## Selecting from crystals of space group Fdd2 by band gap

Among 8 crystals of space group Fdd2, one with a band gap of 0.589 eV within 0.060 eV is sought. PBEsol calculations in Quantum ESPRESSO, one candidate at a time. Each candidate's mean nearest-neighbour distance is already known from earlier calculations:

| candidate | mean nearest-neighbour distance (Å) |
|---|---|
| P2S5 | 2.0010 |
| Mn3O4 | 1.9092 |
| Au2GeS3 | 2.3078 |
| P2Se5 | 2.1666 |
| P2O5 | 1.5135 |
| TiAl3WSn | 2.6715 |
| TiSiGe | 2.5675 |
| Ca2Pd2Ge | 2.6940 |

For crystals of space group Fdd2, earlier results link a larger mean nearest-neighbour distance mostly to a smaller band gap. The choice of candidates follows this.

For P2O5, the first candidate, band gap is 5.453 eV. The value is above the target, so the next candidate has a larger mean nearest-neighbour distance. This is TiSiGe (2.5675 Å), which gives 0.000 eV. Below the target, so a smaller mean nearest-neighbour distance is tried next. Au2GeS3, at 2.3078 Å, gives 0.571 eV. Au2GeS3 meets the target with 0.571 eV, after three runs.